To find the biaxial strain in the (0001) plane at which the density of Ge2SnN4 (R3m) comes to 6.487 g/cm³ within 0.010 g/cm³, we ran PBE calculations in Quantum ESPRESSO. The possible settings were 0, +0.8, +1.6 and +2.4 %, and runs were restricted to these.

Starting at 0 %, we obtained 6.649 g/cm³.

Because stretching a crystal usually lowers its density and the last result was too high, the next setting followed directly: +0.8 %. Its run gave 6.564 g/cm³.

Following a straight line through the last two points, the target should be reached near +1.52 %. We used +1.6 %, the nearest available setting, and obtained 6.481 g/cm³.

The value was within the tolerance, so we stopped after three runs.